We want the volume per atom of WMoS4 (P-3m1) to be 17.23 Å³, within 0.02 Å³, and vary the biaxial strain in the (0001) plane to get there. The calculations use PBE+D3(BJ) in the unnamed plane-wave code. The available settings are -0.5, 0, +0.5 and +1 %. Runs at other values are not possible.

Starting at 0 %, the value comes out as 17.37 Å³. Current value: too high. Because stretching a crystal usually gives it more volume, the search moves toward −0.5 %. Result: 17.23 Å³. With this, the target 17.23 Å³ is met within the tolerance. The search is complete.